### Setting the share of O replaced by Se for a given volume per atom of Li2O (antifluorite)

The question is at which share of O replaced by Se the volume per atom of Li2O (antifluorite) reaches 10.359 Å³, within 0.500 Å³. It is answered by PBEsol calculations in Quantum ESPRESSO. The runs are restricted to 0, 25, 75 and 100 %.

The search is started at 0 %, where 8.011 Å³ results. Too low a value was returned by the first run, made at an extreme setting. This left settings on a single side, of which 75 % was taken next. It gave 14.887 Å³. The linear estimate from the last two runs is about 26 %. At 25 %, the closest setting available, 10.291 Å³ is obtained. This result is accepted, as it falls within the tolerance of the target. The search required three runs.

The runs described in this section are listed below in chronological order.

```
share replaced (%)	volume per atom (Å³)
0	8.011
75	14.887
25	10.291
```